Search over biaxial strain in the (110) plane for a target in-plane stress of Rb2LaAgCl6 (Fm-3m)

The target is an in-plane stress of 0.324 GPa for Rb2LaAgCl6 (Fm-3m), with a tolerance of 0.040 GPa. The setting varied is biaxial strain in the (110) plane, and each point is calculated with r2SCAN in VASP 6.6.1. The accessible settings are limited to -1.5, -0.75, +0.75 and +1.5 %.

We start at +0.75 % and obtain 0.198 GPa. Because more stretching needs more tensile stress, a value that is too low points to +1.5 % as the next setting. That run gives 0.312 GPa. The tolerance is met, and the search concludes.